**Finding the biaxial strain in the (100) plane that gives TiSO5 (Pnma) its desired strain normal to the plane**

The aim here is to find the biaxial strain in the (100) plane at which TiSO5 (Pnma) attains a strain normal to the plane of 1.065 %, to within 0.100 %. The answer comes from calculations with PET-OMAD-S, run in UPET. Within this study, a crystal can be computed at -1.6, -0.8, +0.8 and +1.6 % only.

The search begins at +0.8 %, where the result is -0.546 %. It is well established that a crystal that is stretched in a plane usually gets thinner across it. As the current result was too low, the setting -0.8 % was the sensible next choice, and it returned 0.567 %. A straight line through the previous two results meets the target at approximately -1.52 %. Running at the nearest available setting, -1.6 %, gives 1.125 %. The value is acceptably close to 1.065 %, and no further runs are required.